Here is a search problem. Which of these 12 crystals of two elements has a minimum direct gap of 4.67 eV to within 0.20 eV? We answer it with VASP at the optB86b-vdW level, one candidate after another.

Earlier calculations give the volume per atom for each candidate, as listed here.

| candidate | volume per atom (Å³) |
|---|---|
| Na3As (P6_3/mmc) | 24.807 |
| CO2 (Cmce) | 14.067 |
| Sb2Te3 (P-3m1) | 33.395 |
| HfSe2 (CdI2 type) | 24.853 |
| Ta2O5 (Cmmm) | 13.985 |
| SiC (P6_3/mmc) | 16.256 |
| HfO2 (Pca2_1) | 11.046 |
| AlP (zinc blende) | 20.670 |
| BeS (wurtzite) | 14.444 |
| BP (P-6m2) | 15.999 |
| WTe2 (P6_3/mmc) | 25.450 |
| BeS (NiAs type) | 12.371 |

This trend holds for crystals of two elements in earlier results: a larger volume per atom mostly comes with a smaller minimum direct gap. It helps us decide which candidate to try.

Our first calculation is for BeS (NiAs type), and it gives a minimum direct gap of 3.57 eV.

This is too low, so a crystal with a smaller volume per atom is chosen next: HfO2, with a volume per atom of 11.046 Å³. It gives 4.57 eV.

This crystal meets the target, and we have found it after two runs.